# Finding the strain along [0001] under uniaxial stress that gives Nb7Co6 (R-3m) the wanted transverse strain

Using PBEsol in VASP, we look for the strain along [0001] under uniaxial stress at which Nb7Co6 (R-3m) reaches a transverse strain of −0.22 %, allowing 0.03 % either way. Runs can only be done at the following settings: -1, -0.5, +0.5 and +1 %.

The first run, at +1 %, gives −0.29 %. We know that a crystal that is stretched in one direction usually shrinks across it. With the current value too low, that points toward −0.5 %, which comes out at 0.15 %. Since the target falls between −0.5 % and +1 %, the next run is at +0.5 %, in between. The result is −0.14 %. So the target of −0.22 % is bracketed by two neighbouring settings, +0.5 % and +1 %, without either being close enough. The closest result is −0.29 %, for +1 %. A linear estimate between the two puts the crossing at about +0.77 %.